Using rev-vdW-DF2 in CP2K 2026.2, I calculated the elastic constant C44 for one candidate at a time, to find which of 12 crystals that contain tantalum reaches 218.4 GPa within 7.0 GPa. Earlier calculations provide the volume per atom for all of the candidates, which I list here.

\begin{tabular}{lr}
\hline
candidate & volume per atom (Å³) \\
\hline
SrTaO3 (cubic perovskite) & 13.1 \\
TaB2 (P6/mmm) & 9.1 \\
TaWSe2S2 (P-6m2) & 20.1 \\
TaSe2 (CdI2 type) & 22.2 \\
Ta2Si (antifluorite) & 18.3 \\
TaMoS4 (P-6m2) & 18.5 \\
TaNbN (P4/nmm) & 13.0 \\
TaPd3 (Cu3Au type) & 15.4 \\
Ta3Nb (Fm-3m) & 18.0 \\
TaNbW2 (F-43m) & 16.7 \\
TaW2Mo (F-43m) & 16.2 \\
TaC (rock salt) & 11.0 \\
\hline
\end{tabular}

Among crystals that contain tantalum, a larger volume per atom has mostly gone together with a lower elastic constant C44 in earlier results, and this guided the search.

Starting with TaWSe2S2, I obtained an elastic constant C44 of 11.7 GPa.

This value is too low. A smaller volume per atom was called for, so I chose TaB2, at 9.1 Å³, which gave 214.9 GPa.

This is the crystal I was looking for, so the search ends here.